For PbSe (rock salt), the question is which share of Se replaced by Te gives a longitudinal speed of sound of 3.266 km/s, to within 0.010 km/s. It is answered with PBEsol calculations in VASP 6.6.1. The available settings are limited to 0, 25, 50, 75 and 100 %.

At 75 %, the first result is 3.172 km/s. As the value is too low and the direction is not yet known, the next run is at 50 %. It yields 3.223 km/s. Drawing a straight line through the last two results gives about 29 %, so the next run is at 25 %, the nearest setting. It gives 3.265 km/s. The result is close enough to the target, and no further runs are needed.